We vary the biaxial strain in the (001) plane for TaNbN2 (Pmm2). The goal is a mean nearest-neighbour distance of 2.2436 Å, within 0.0010 Å. The calculations use PBE in CP2K. Only a fixed set of settings is available. These are 0, +1, +2 and +3 %.

A first run at 0 % gives 2.2215 Å. The result so far is too low. We know that stretching a crystal usually moves its atoms apart. So the next run uses +2 %. It gives 2.2414 Å.

The result moved toward the target and stopped short. The next setting is +3 %, further on. It yields 2.2478 Å. The search ends without a match. The results for +2 % and +3 % lie on either side of 2.2436 Å. Both miss the tolerance. We report +2 %, with 2.2414 Å, as the closest. Between the two results, a straight line reaches 2.2436 Å at about +2.3 %.